### Finding the share of Ni replaced by Ir that gives NiSi2 (fluorite) a chosen bulk modulus

Calculations with PBEsol in Quantum ESPRESSO are used to find the share of Ni replaced by Ir at which the bulk modulus of NiSi2 (fluorite) comes to 198 GPa, within 2 GPa. For this question the available settings are 0, 25, 50, 75 and 100 %. No other values can be computed.

The search starts at 0 %, with a result of 157 GPa. The search began at the edge of the available settings, where the result came out too low. This leaves one direction open, and the run with 50 % gives 181 GPa. The last two results, joined by a straight line, reach the target at about 85 %. A run at 75 %, the nearest setting, gives 188 GPa. Moving on in the same direction, the next run at 100 % gives 197 GPa. The result lies within the tolerance, and the search stops here.

All runs from the preceding steps appear in the table below, kept in the order in which they were made.

```
share replaced (%)	bulk modulus (GPa)
0	157
50	181
75	188
100	197
```